# Candidates with a given band gap from crystals that contain aluminium

For 12 crystals that contain aluminium, the question is which one has a band gap of 3.170 eV, give or take 0.100 eV. The band gap of each candidate is calculated in turn with r2SCAN in VASP. The geometries come from an earlier relaxation with PBE. The following table lists the known mean atomic mass of each candidate.

\begin{tabular}{lr}
\hline
candidate & mean atomic mass (u) \\
\hline
AlGa5Sb3P3 (Cm) & 69.5 \\
AlCo6W (P-6m2) & 70.6 \\
AlGaPN (Pmc2\_1) & 35.4 \\
AlGaCu2O4 (P-3m1) & 36.0 \\
VAlO4 (P6\_3mc) & 23.7 \\
TiMn4Al8 (I4/mmm) & 37.2 \\
HfCr2AlN4 (P2/m) & 45.7 \\
Al2PN (Pmc2\_1) & 24.7 \\
AlGa3Se6 (Cm) & 71.0 \\
ScAlO3 (I4/mcm) & 24.0 \\
Al2CoNi (P4/mmm) & 42.9 \\
LaScAlBiO6 (R3) & 51.6 \\
\hline
\end{tabular}

Within crystals that contain aluminium, earlier results point to a smaller band gap for those with a higher mean atomic mass, in most cases. This serves as a guide in the search.

The first candidate is Al2CoNi, and its band gap comes out as 0.000 eV.

With the result too low, VAlO4 follows, having a lower mean atomic mass of 23.7 u. It gives 3.650 eV.

The last two results, joined by a straight line, point to a mean atomic mass near 26.2 u. Next is Al2PN, whose mean atomic mass of 24.7 u is the closest remaining. The result is 0.972 eV.

Since the value is below the target, a candidate with a lower mean atomic mass is chosen: ScAlO3, at 24.0 u. Its result is 3.197 eV.

The search ends here, since this crystal meets the target of 3.170 eV.